To determine at which strain along [110] under uniaxial stress the mean nearest-neighbour distance of GaAs (zinc blende) comes to 2.4517 Å (within 0.0006 Å), we performed a series of PBEsol calculations with ABINIT. Runs can be carried out only at -1.5, -1, -0.5 and 0 %, with no intermediate settings.

A first calculation at -0.5 % gives a value of 2.4474 Å.

So far the value is too low. It is known that stretching a crystal usually moves its atoms apart, and the search therefore continues with 0 %, for which we obtain 2.4514 Å. This value is within the tolerance, so the search ends after two runs.